## Which of the crystals of space group Pmmm has the desired maximum atomic spin moment?

Among 12 crystals of space group Pmmm, I looked for one with a maximum atomic spin moment of 1.6 μB (within 0.1 μB), calculating candidates one by one with PBEsol+SOC in VASP. The crystal structures had been relaxed with PBEsol before these calculations.

Listed here is the density of states near the Fermi level of each candidate, as obtained in earlier calculations.

| candidate | DOS within 0.2 eV of the Fermi level (states/eV per atom) |
|---|---|
| FeCoNiPt | 0.74 |
| Co3Ni2IrRu2 | 1.24 |
| MnAlNiRh | 0.39 |
| CoPdPtRu | 1.51 |
| CoCuPdPt | 1.34 |
| AlCoNiIr | 1.23 |
| MnZnNiRh | 0.47 |
| MnGaNiRh | 0.41 |
| MnAlNiIr | 0.46 |
| FeCoPdPt | 0.75 |
| AlFeNiIr | 0.90 |
| Mn2PdPt | 0.49 |

The choice of the next candidate is guided by earlier results for crystals of space group Pmmm, in which a higher density of states near the Fermi level mostly coincided with a smaller maximum atomic spin moment.

Starting with MnAlNiRh, the result is 3.5 μB. The value is too high. Moving to a higher density of states near the Fermi level, the next candidate was Co3Ni2IrRu2, with 1.24 states/eV per atom, and it gave 1.5 μB. That matches the target of 1.6 μB, so this crystal is the one looked for.